### Longitudinal speed of sound among crystals of space group Pmm2

We have 12 crystals of space group Pmm2. We want one whose longitudinal speed of sound is 6.1 km/s, give or take 0.1 km/s. Candidates are calculated one by one with SevenNet-l3i5 in SevenNet. The table shows the mean nearest-neighbour distance for every candidate, taken from earlier calculations.

```json
[
  {"candidate": "Cu3Pd3Sn2", "mean nearest-neighbour distance (Å)": 2.70},
  {"candidate": "Mg2Cd2TeSe3", "mean nearest-neighbour distance (Å)": 2.65},
  {"candidate": "BaSrZr2O6", "mean nearest-neighbour distance (Å)": 2.24},
  {"candidate": "TaWMo2P4", "mean nearest-neighbour distance (Å)": 2.45},
  {"candidate": "SrTi2PbO6", "mean nearest-neighbour distance (Å)": 2.00},
  {"candidate": "HfTiW2Si4", "mean nearest-neighbour distance (Å)": 2.59},
  {"candidate": "Ti2TaWSi4", "mean nearest-neighbour distance (Å)": 2.61},
  {"candidate": "Ag3Pd3Sn2", "mean nearest-neighbour distance (Å)": 2.83},
  {"candidate": "Mg3Mn2Cd3O8", "mean nearest-neighbour distance (Å)": 2.18},
  {"candidate": "Al4NiRh2Ir", "mean nearest-neighbour distance (Å)": 2.56},
  {"candidate": "AlIn5Sb2As4", "mean nearest-neighbour distance (Å)": 2.65},
  {"candidate": "Au3Pd3Sn2", "mean nearest-neighbour distance (Å)": 2.83}
]
```

We use a rule from earlier results for crystals of space group Pmm2. A larger mean nearest-neighbour distance usually comes with a lower longitudinal speed of sound. This guides the choice.

BaSrZr2O6 comes first. Its longitudinal speed of sound is 6.6 km/s. This is above the target. Next comes TaWMo2P4, whose mean nearest-neighbour distance is larger: 2.45 Å. It gives 6.1 km/s. The search ends here. This crystal is the one.